For NiPt7Si5Ge3 (Pm), the biaxial strain in the (001) plane is sought at which the density comes to 12.433 g/cm³, with a tolerance of 0.030 g/cm³. The runs are PBEsol calculations performed in VASP. The available runs are restricted to -2.4, -1.2, 0, +1.2 and +2.4 %, and no intermediate settings can be computed.

The first run, at -2.4 %, gives 12.540 g/cm³. The current value is too high. It is known that stretching a crystal usually lowers its density. The search therefore moves to 0 %, which yields 12.309 g/cm³.

Linear estimation from the last two results places the target near -1.3 %. The closest setting available is -1.2 %, where the value is 12.432 g/cm³. With this result inside the tolerance, the search ends.